Matching a required volume per atom within crystals that contain vanadium

Among 16 crystals that contain vanadium, one with a volume per atom of 32.1 Å³, within 0.7 Å³, is sought. Calculations use PBE in VASP, one candidate per run.

For guidance, the already known mean atomic mass of the candidates is tabulated below.

| candidate | structure | mean atomic mass (u) |
|---|---|---|
| VSn3S8 | R-3m | 55.3 |
| Ti2VSiC2 | P6_3mc | 33.1 |
| TiVSi2 | Pmmm | 38.7 |
| Ta4NbVC4 | C2/m | 91.6 |
| Ba3V3Tl2 | P6_3/mmc | 121.7 |
| VInHg2As4 | I-4 | 108.3 |
| V4CoNiPt2 | Pm | 88.9 |
| VCrIrC2 | Pnnm | 63.8 |
| Sr2TiVO6 | P4/mmm | 37.0 |
| TaVC2 | P-6 | 64.0 |
| V4Fe4Ge7 | I4/mmm | 62.4 |
| V6NiSi | Pm-3 | 49.1 |
| Tb3VCd5 | R-3 | 121.1 |
| TaV | Cmme | 115.9 |
| VNiIr2Si4 | P4/mmm | 75.8 |
| Er12V2In3 | I4/mmm | 144.3 |

Guide for crystals that contain vanadium: a higher mean atomic mass mostly means a larger volume per atom, according to earlier results.

1. The first candidate is Sr2TiVO6, with a volume per atom of 11.9 Å³.
2. To raise the value, a crystal with a higher mean atomic mass is taken: Ba3V3Tl2, at 121.7 u. Its result is 32.0 Å³.

This crystal is the one sought. The search is complete.